Problem: at which biaxial strain in the (110) plane does the mean nearest-neighbour distance of NaMnAs (P4/nmm) reach 2.647 Å, within 0.002 Å? Calculations with PBEsol in VASP answer this. The calculations are restricted to the settings -2.4, -1.2, 0, +1.2 and +2.4 %.

Starting at 0 % gives 2.664 Å.

With the value too high, the next setting is chosen on the side indicated by physics: stretching a crystal usually moves its atoms apart. This gives -1.2 %, with the result 2.646 Å. This meets the target: at -1.2 %, the value is 2.646 Å. The search took two runs.